This search goes through 10 crystals of four elements to find one with a Debye temperature of 172.9 K within 9.0 K. The calculations use LDA in CP2K 2026.2, one crystal at a time. Earlier calculations provide the mean nearest-neighbour distance for every candidate, as summarised below.

| candidate | structure | mean nearest-neighbour distance (Å) |
|---|---|---|
| In2CuAsSe2 | I-4m2 | 2.49 |
| Al2InAsP2 | I-4m2 | 2.40 |
| CdPb2Te2S | P-3m1 | 2.95 |
| HgSnTeSe | Pm | 2.84 |
| YInAg2Se4 | I-4 | 2.60 |
| GaIn2AsP2 | P3m1 | 2.45 |
| Cd4Te2SeS | Pm | 2.61 |
| ZnPb2Te2S | P-3m1 | 2.88 |
| CaScSiH | P-6m2 | 2.33 |
| Al2GaBiAs2 | P3m1 | 2.48 |

Since earlier results for crystals of four elements show that a larger mean nearest-neighbour distance mostly goes with a lower Debye temperature, the mean nearest-neighbour distance serves as a guide in this search.

For CaScSiH, the first crystal calculated, the result is 426.4 K. That is above the target, so we choose ZnPb2Te2S, whose mean nearest-neighbour distance of 2.88 Å is larger. It gives 181.3 K. It matches the target of 172.9 K within the tolerance, and the search stops after two runs.